**Worked example: searching crystals that contain germanium for a given formation energy**

Among 11 crystals that contain germanium, we search for one with a formation energy of -2.0523 eV/atom within 0.0400 eV/atom, calculating each candidate separately with PBE in SIESTA 5.4.2. The volume per atom of each candidate is known from earlier calculations and is listed in the table below.

```
candidate	volume per atom (Å³)
ZrTi3Si2Ge2 (Pm)	16.45
Ni4Si3Ge (P2_1/m)	12.61
Zn2Cd2GePbO8 (Pmm2)	13.33
TiNbGe2 (Amm2)	16.95
ZrTiGe2 (P-6m2)	18.30
HfPtGe (half-Heusler)	19.74
ZrHfCo4Ge4 (Cmmm)	14.85
Ti2Si3Ge (Aem2)	14.96
NiPdGe2 (Pmc2_1)	15.34
Si9Ge2Sn3 (R3m)	24.26
Mg2GeSnO6 (R3)	10.90
```

Among crystals that contain germanium, earlier results show that the formation energy is mostly higher where the volume per atom is larger. This rule guides the search.

To start, we take HfPtGe, which gives -0.9327 eV/atom.

To bring the value down, Zn2Cd2GePbO8 is calculated (volume per atom 13.33 Å³, smaller): -1.2158 eV/atom.

To bring the result down, the search picks a crystal with a smaller volume per atom: Mg2GeSnO6 (10.90 Å³). It gives -2.0270 eV/atom.

Since this crystal meets the target, the search is complete after three runs.